We look for the strain along [0001] under uniaxial stress at which CdSnO3 (R-3) has a volume per atom of 12.86 Å³, within 0.01 Å³, and run LDA calculations in VASP to find it. Only -1.5, 0, +1.5 and +3 % are available as settings for the runs.

We start at +1.5 % and get 12.77 Å³. The current value is too low. Physics tells us that stretching a crystal usually gives it more volume. On that basis we pick +3 % next and get 12.87 Å³. With this result inside the tolerance, the search is complete. To hit 12.86 Å³ exactly, interpolation between the runs points to about +2.85 %.